In this exercise, the share of Se replaced by S is varied until the lattice parameter a of TaNbW2Se8 (Pmm2) lies within 0.006 Å of 3.261 Å. The lattice parameter a is calculated with r2SCAN+D3(BJ) in VASP. The settings that can be run are 0, 25, 62.5, 87.5 and 100 %, and nothing in between.

The first run, at 100 %, gives 3.242 Å. Since the starting setting was an extreme one and its result came out too low, the search can only move in one direction. Trying 87.5 % gives 3.260 Å. That is close enough to 3.261 Å to lie within the tolerance, so the search stops after two runs.